This search goes through 12 crystals of space group R3m that contain oxygen, calculating the minimum direct gap of each in turn with r2SCAN in VASP, until one reaches 1.9 eV within 0.1 eV. Geometries come from an earlier relaxation with PBEsol. Listed below: the known mean atomic mass of all candidates.

| candidate | mean atomic mass (u) |
|---|---|
| CsLiTaNbO6 | 51 |
| Zn3Al2O6 | 31 |
| CaZnO2 | 34 |
| Sc2O3 | 28 |
| LiSbTeO | 68 |
| LiSbSO | 44 |
| LiSbSeO | 56 |
| Ti3GeO8 | 29 |
| Sc2ZnO4 | 31 |
| Zn2In2CdO6 | 52 |
| YAgSeO | 73 |
| ScBiO3 | 60 |

Among crystals of space group R3m that contain oxygen, earlier results show that a higher mean atomic mass mostly goes with a smaller minimum direct gap, and the choice follows this.

For ScBiO3, the first candidate, the minimum direct gap is 3.8 eV. Above target, so the search moves to a higher mean atomic mass: YAgSeO at 73 u gives 0.8 eV. Linear estimate: a mean atomic mass near 68 u. The closest remaining candidate is LiSbTeO at 68 u, which yields 1.8 eV. This is the crystal that was looked for. It meets 1.9 eV, and the search needed three runs.